# Finding the biaxial strain in the (001) plane that gives AlGa3O6 (Cm) a chosen band gap

Let me now determine at which biaxial strain in the (001) plane the band gap of AlGa3O6 (Cm) equals 4.04 eV to within 0.03 eV. I calculate it with HSE06@PBE, running GPAW. These values rest on structures that had already been relaxed, using PBEsol rather than the present method. Runs are possible at -3, -1.5, 0, +1.5 and +3 %, and at no other settings.

At 0 % I obtain 4.47 eV. Too high, then. I do not yet know which way to move, so I try −3 %, which gives 4.70 eV. The value moved the wrong way. I try +3 %, on the opposite side, and obtain 4.03 eV. This is close enough to the target of 4.04 eV, and the search ends after three runs.

I collect every run from the steps above in the following table, in the order in which they were made.

| strain (%) | band gap (eV) |
|---|---|
| 0 | 4.47 |
| −3 | 4.70 |
| 3 | 4.03 |